We want a crystal with a density of states near the Fermi level of 0.491 states/eV per atom, to within 0.010 states/eV per atom, from a list of 9 crystals that contain hafnium. The calculations, with LDA in PySCF, go one candidate at a time. The crystal structures used here had been relaxed beforehand with a different method, r2SCAN. The following table shows the mean atomic mass of each candidate, a property available before the search begins.

```
candidate   structure  mean atomic mass (u)
HfN         NiAs type                  96.2
La2HfTe2N2      P-6m2                 105.6
Hf4O            Pm-3m                 146.0
Li5HfAs2N      P4/mmm                  41.9
HfGeSnC          P3m1                  95.5
HfCu2P2         P-3m1                  73.5
HfSi             Pnma                 103.3
HfW2Si6          C2/m                  79.4
Sr2HfFeO6       Fm-3m                  50.6
```

Among crystals that contain hafnium, a higher mean atomic mass has mostly gone together with a higher density of states near the Fermi level in earlier results, and the search makes use of this.

The calculation for HfSi, the first candidate, gives 0.232 states/eV per atom.

To bring the value up toward the target, we take Hf4O, with a higher mean atomic mass of 146.0 u. Its result is 0.730 states/eV per atom.

The last result lies above the target, which calls for a lower mean atomic mass. The candidate La2HfTe2N2, at 105.6 u, yields 0.488 states/eV per atom.

La2HfTe2N2 meets the target with 0.488 states/eV per atom, after three runs.